This search targets a lattice parameter a of 6.3882 Å (within 0.0200 Å) for ZnTe (zinc blende) by varying the share of Zn replaced by Cd. All runs use PET-OMAD-S in UPET 0.3.1. The settings available to me were 0, 25, 50, 75 and 100 %, and I have no results in between.

I begin at 100 %, where I find 6.4957 Å. I began at an extreme of the setting range and obtained a value above the target. That left settings on one side only, and I continued with 50 %, which yielded 6.2837 Å.

A linear estimate from the last two points gives about 75 %. I therefore run at 75 %, the nearest available setting, and get 6.3875 Å. The result agrees with 6.3882 Å within the tolerance, which concluded the search. In total I made three runs.